Finding the biaxial strain in the (010) plane at which Bi4PIO4 (C2/m) reaches a target in-plane stress

For Bi4PIO4 (C2/m), we look for the biaxial strain in the (010) plane that brings the in-plane stress to 0.98 GPa, within 0.20 GPa. The runs are done with PBEsol in GPAW. Runs can only be done at -2, -1, +1 and +2 %. Nothing in between is available.

Starting at +2 %, the calculation returns 1.93 GPa.

We know that more stretching needs more tensile stress. With the value so far too high, the next setting to try is -1 %. It gives -1.10 GPa.

From a linear estimate through the last two points, the target lies near +1.1 %. The closest available setting, +1 %, yields 1.00 GPa.

That is close enough to the target of 0.98 GPa, so the search stops here after three runs.